Among 14 crystals of two elements, we search for one whose volume per atom is 26.4 Å³ within 0.7 Å³. The candidates are calculated one by one with r2SCAN, using VASP.

The table below lists the mean atomic mass of each candidate, which is already known.

```json
[
  {"candidate": "Sb2P", "structure": "cubic Laves", "mean atomic mass (u)": 91},
  {"candidate": "FeS2", "structure": "Pnnm", "mean atomic mass (u)": 40},
  {"candidate": "TiBe12", "structure": "P6/mmm", "mean atomic mass (u)": 12},
  {"candidate": "ZnS", "structure": "Cm", "mean atomic mass (u)": 49},
  {"candidate": "InSb3", "structure": "Fm-3m", "mean atomic mass (u)": 120},
  {"candidate": "AgBr", "structure": "rock salt", "mean atomic mass (u)": 94},
  {"candidate": "Pd3Os", "structure": "Cu3Au type", "mean atomic mass (u)": 127},
  {"candidate": "SnTe3", "structure": "Fm-3m", "mean atomic mass (u)": 125},
  {"candidate": "TiO", "structure": "NiAs type", "mean atomic mass (u)": 32},
  {"candidate": "GaN", "structure": "NiAs type", "mean atomic mass (u)": 42},
  {"candidate": "LiCl", "structure": "zinc blende", "mean atomic mass (u)": 21},
  {"candidate": "Sn2O", "structure": "CdI2 type", "mean atomic mass (u)": 84},
  {"candidate": "Ti3Se", "structure": "Cu3Au type", "mean atomic mass (u)": 56},
  {"candidate": "Cd3C", "structure": "Cu3Au type", "mean atomic mass (u)": 87}
]
```

Earlier results for crystals of two elements show that those with a higher mean atomic mass mostly also have a larger volume per atom. We used this to guide the choice of candidates.

1. The first candidate is AgBr, and its volume per atom comes out as 24.2 Å³.
2. To bring the value up, we take InSb3, which has a higher mean atomic mass (120 u). This gives 26.8 Å³.

That matches the target of 26.4 Å³, and the search stops after two runs.